The aim is to find, among 11 crystals that contain lithium, one with a refractive index of 2.169 (tolerance 0.030). Each candidate is calculated in turn with PBEsol in the unnamed code.

For reference, here is the band gap of every candidate, taken from earlier calculations:

```json
[
  {"candidate": "Li2O (antifluorite)", "band gap (eV)": 4.88},
  {"candidate": "KNaLi6Pb2O8 (P1)", "band gap (eV)": 1.57},
  {"candidate": "Li2CuPS4 (I-4)", "band gap (eV)": 2.06},
  {"candidate": "LiNbO2 (P6_3/mmc)", "band gap (eV)": 1.66},
  {"candidate": "Li4AsH (I4_1/a)", "band gap (eV)": 0.89},
  {"candidate": "NaLi3Nb4O12 (C2)", "band gap (eV)": 3.99},
  {"candidate": "Li4Cd2GeSnS8 (Pm)", "band gap (eV)": 2.07},
  {"candidate": "LiMg2InS4 (I-42m)", "band gap (eV)": 2.65},
  {"candidate": "LiAl2AgSe4 (I-4)", "band gap (eV)": 2.01},
  {"candidate": "CaLiMg3B3N6 (R-3m)", "band gap (eV)": 2.20},
  {"candidate": "LiTaO2 (P6_3/mmc)", "band gap (eV)": 1.91}
]
```

Among crystals that contain lithium, a larger band gap has mostly gone with a lower refractive index in earlier results, so the search uses that.

The calculated refractive index of LiNbO2, the first candidate, is 2.923. Too high. Moving to a larger band gap, I ran NaLi3Nb4O12 (band gap 3.99 eV) and got 2.038. That is below target. Next is LiMg2InS4, with a smaller band gap of 2.65 eV. Result: 2.144. That is close enough to 2.169 to be within the tolerance, so this crystal is the one sought.